The study searches 14 crystals of three elements for one with a minimum direct gap of 1.901 eV, within 0.100 eV. We compute the minimum direct gap for one candidate after another, using LDA in CP2K. From earlier calculations, the mean nearest-neighbour distance of each candidate is known:

| candidate | mean nearest-neighbour distance (Å) |
|---|---|
| Sc3InN4 (R-3m) | 2.23 |
| AlGa3Sb4 (P-4m2) | 2.63 |
| YIn4N5 (I4/m) | 2.27 |
| ScGaN2 (P3m1) | 1.99 |
| Ga2InN3 (I-4m2) | 1.98 |
| SnC3O8 (C2) | 1.42 |
| Ag2SiTe3 (Cmc2_1) | 2.57 |
| Al2TeSe (P6_3mc) | 2.53 |
| AlGa2Sb3 (P3m1) | 2.63 |
| Al3BN4 (P-43m) | 1.72 |
| Sc2AlN3 (I-4m2) | 1.99 |
| ScAl3N4 (Pm-3m) | 2.07 |
| SiGeO4 (P2_1/c) | 1.77 |
| MgCdS2 (P3m1) | 2.47 |

Earlier work on crystals of three elements shows the minimum direct gap mostly falling as the mean nearest-neighbour distance rises, so candidates with a larger mean nearest-neighbour distance are expected to have a smaller minimum direct gap.

1. The first candidate is Ag2SiTe3, and its minimum direct gap comes out as 0.571 eV.
2. Since the value lies below the target, we choose a smaller mean nearest-neighbour distance and calculate ScAl3N4 (2.07 Å), which gives 1.873 eV.

It is the crystal the search is after, so no further candidate is checked.